Adjustment of thickness of a film with (11-20) faces to reach the required surface energy of TiSiC2 (R3m)

At which thickness of a film with (11-20) faces does the surface energy of TiSiC2 (R3m) come to 1.640 J/m², within 0.009 J/m²? Calculations with SevenNet-l3i5 in SevenNet 0.13.0 answer this. Only the settings 4.8, 6.3, 7.9 and 9.5 Å can be run.

Run 1 at 4.8 Å: 1.808 J/m². First run at an extreme setting: value too high. Remaining settings are all on one side. Next run: 6.3 Å, result 1.714 J/m². The last step went in the right direction but not far enough. The next run is at 7.9 Å, further on. It gives 1.660 J/m². The result moved toward the target but did not reach it, so the search continues to 9.5 Å, which gives 1.635 J/m². The result meets the target of 1.640 J/m² within tolerance. The search ends after four runs.